The question addressed here is which biaxial strain in the (100) plane brings the Fermi velocity of CoCuAu2 (C2/m) to 2.649 ×10⁵ m/s, to within 0.010 ×10⁵ m/s, and it is answered by a series of LDA calculations with FLEUR MaX-R8.1. The crystal structures were taken from an earlier relaxation with PBEsol. The setup permits computations at -1, 0, +1 and +2 %, and no further settings are included in the series.

A first calculation at 0 % gives a value of 2.589 ×10⁵ m/s. Since the value is too low and a single point cannot indicate which way to proceed, a second run at +1 % follows. It gives 2.522 ×10⁵ m/s.

A straight line through the last two runs reaches the target at about −0.9 %. The nearest available setting is −1 %, and there the calculation gives 2.651 ×10⁵ m/s. The target of 2.649 ×10⁵ m/s is thus met within the tolerance, which concludes the search.